**Which number of layers gives MoSe2 (P6_3/mmc) the wanted band gap**

Goal: find the number of layers at which the band gap of MoSe2 (P6_3/mmc) reaches 0.870 eV, within 0.040 eV. Calculations with LDA in Quantum ESPRESSO 7.5 are used to answer this. No relaxation was part of these runs. The structures had already been relaxed with PBE+D3(BJ). Only 1, 2, 3 and 5 layers are available as settings for the runs.

Run 1, at 2 layers, comes out at 1.050 eV.
That is too high, and one run does not show which way to move, so a second run goes at 5 layers. It gives 0.763 eV.
With the target between the results at 2 layers and 5 layers, a point in between, 3 layers, comes next, yielding 0.876 eV.
Close enough to 0.870 eV. Done after three runs.